### Finding the strain along [100] under uniaxial stress that gives BaMgTe2O7 (Ama2) a chosen minimum direct gap

This section searches for the strain along [100] under uniaxial stress that gives BaMgTe2O7 (Ama2) a minimum direct gap of 1.887 eV, within 0.006 eV, using PBE in GPAW. Only the settings -3, -1.5, 0, +1.5 and +3 % can be used for runs.

We start at −3 % and obtain 2.002 eV.

The first run used the setting at one end of the available range, and its result was too high. That leaves only the settings on one side, so the workflow moves on to 0 %, which gives 1.975 eV.

Still short of the target after a step in the right direction, we go on to +1.5 %. The result is 1.937 eV.

From a straight line through the last two points, the target should lie near +3.5 %. The nearest setting we can use is +3 %, and it gives 1.887 eV.

With that, the target is reached within the tolerance and the workflow stops.